Calculations with rev-vdW-DF2 in Quantum ESPRESSO are used to find the biaxial strain in the (001) plane at which the volume per atom of SnPbSeS (Pm) is 26.5 Å³, within 0.1 Å³. Only the settings -3, -2, -1 and 0 % are accessible to the calculations.

At 0 %, the first calculation yields 26.9 Å³. The current value is too high. It is known that stretching a crystal usually gives it more volume. The search therefore moves to −2 %, which yields 26.1 Å³. The straight line through the two most recent results meets the target at roughly −1.0 %. At −1 %, the nearest setting that can be used, the calculation gives 26.5 Å³. This value meets the target of 26.5 Å³ within the tolerance, and no further run is needed.